For AlP (zinc blende), the lattice parameter a is to be brought to 5.4458 Å within 0.0100 Å by choosing the share of P replaced by As. Runs use PBEsol+D3(BJ) in VASP. Runs are possible only at 0, 25, 50, 75 and 100 %.

The search begins at 75 %, which gives 5.5787 Å. That is too high, and one run does not show which way to go. A second run at 100 % gives 5.6306 Å. On a linear estimate the target lies at about 11 %. The nearest setting that can be used is 0 %. It gives 5.4282 Å. The target lies between the results at 0 % and 75 %, so the next run is at 50 %. It gives 5.5277 Å. The results at 0 % and 50 % bracket the target. At 25 %, between them, the value is 5.4775 Å. The results for 0 % and 25 % lie on either side of 5.4458 Å. These are adjacent settings, so there is nothing left to try, and neither is within the tolerance. Of the two, 0 % comes closer with 5.4282 Å. Interpolating linearly gives about 9 % for the target.